This record covers a search among 11 sheets that contain sulfur for an interlayer binding energy of 0.19 J/m² within 0.01 J/m². The interlayer binding energy of each candidate was calculated individually, using MACE-MPA-0+D3(BJ) in MACE.

From earlier calculations, the layer spacing was available for every candidate:

```
candidate                            form  layer spacing (Å)
MoTeS           parallel, S over a hollow               6.64
GaInSeS               parallel, Se over S               8.62
SiSnCS               parallel, Sn over Sn               7.55
Ga2SeS                parallel, S over Se               8.39
SnS2       turned 180°, S over a deeper S               5.64
InS                   parallel, S over In               8.27
BiSbTe2S             parallel, Te over Te              10.76
GaInS2       turned 180°, S over a hollow               7.88
WSeS                  parallel, S over Se               6.78
WTeS         turned 180°, S over a hollow               6.43
MoS2               turned 180°, S over Mo               6.13
```

The choice was guided by earlier results for sheets that contain sulfur, among which a larger layer spacing mostly went with a lower interlayer binding energy. SiSnCS was calculated first. Its interlayer binding energy came out at 0.21 J/m². With the result too high, the search moved to a larger layer spacing: InS (8.27 Å), which gave 0.31 J/m². For InS, the value went the wrong way despite the layer spacing. Other factors evidently played a part, and the search went on. To bring the value down, a larger layer spacing was needed. GaInSeS, at 8.62 Å, was calculated and returned 0.20 J/m². The result met the target of 0.19 J/m² within the tolerance, so this was the crystal being sought.